Finding the pressure that gives ZnPbTe2 (I4/mcm) a chosen density

We want the pressure at which ZnPbTe2 (I4/mcm) has a density of 7.961 g/cm³. A deviation of up to 0.060 g/cm³ is acceptable. The calculations use r2SCAN+SOC in the unnamed code. Only the settings 0, 2, 4 and 8 GPa are open to us.

First run: at 0 GPa, the result is 7.637 g/cm³. At this point the value is too low. A known fact helps here: pressure raises the density. It points the search toward 2 GPa. The value for 2 GPa is 7.975 g/cm³. The result is close enough to 7.961 g/cm³. The search is complete after two runs. Interpolation gives about 1.92 GPa as the setting for exactly 7.961 g/cm³.